**Adjusting thickness of a film with (110) faces to obtain a given band gap for HfC (zinc blende)**

Using GPAW 26.7.0 with PBE, I determine at which thickness of a film with (110) faces the band gap of HfC (zinc blende) is 0.601 eV, to within 0.020 eV. The protocol allows runs at 3.6, 7.1, 10.7 and 14.3 Å and at no other settings.

At 14.3 Å, the first calculation yields 0.156 eV. The first run, at the extreme end of the available settings, gave a result that was too low, so only the settings on one side of it remain. I continue with 10.7 Å, which gives 0.166 eV.

I continue further in the same direction, to 3.6 Å. The result is 0.587 eV. That meets the target of 0.601 eV within the tolerance, and the search ends after three runs.